Which of these 10 crystals that contain europium has a bulk modulus of 106.28 GPa, within 3.00 GPa? We calculate the bulk modulus with SevenNet-l3i5 in SevenNet 0.13.0, one candidate at a time. The following table gives the volume per atom for each candidate, as obtained in earlier calculations.

| candidate | structure | volume per atom (Å³) |
|---|---|---|
| EuGaO3 | C2/m | 14.458 |
| Eu2TeS | P4/mmm | 30.850 |
| EuAl9PdRh | P-6m2 | 18.828 |
| Eu3In2O5F2 | I4/mmm | 15.916 |
| EuAl9CoPd | P-6m2 | 18.233 |
| Eu2TeSe | R-3m | 32.425 |
| NaEuCd2 | P4/mmm | 30.024 |
| EuAl9NiPd | P-6m2 | 18.214 |
| Eu3Te2S | P-3m1 | 32.189 |
| Eu2Sc2As2C | P-6m2 | 23.827 |

The search is guided by a trend seen in earlier results for crystals that contain europium, where a larger volume per atom mostly goes with a lower bulk modulus.

1. We start with Eu2TeS. Its bulk modulus is 36.67 GPa.
2. That is too low, so we turn to a crystal with a smaller volume per atom: Eu3In2O5F2, with 15.916 Å³. It gives 106.32 GPa.

This result agrees with 106.28 GPa within the tolerance, and the search ends with this crystal after two runs.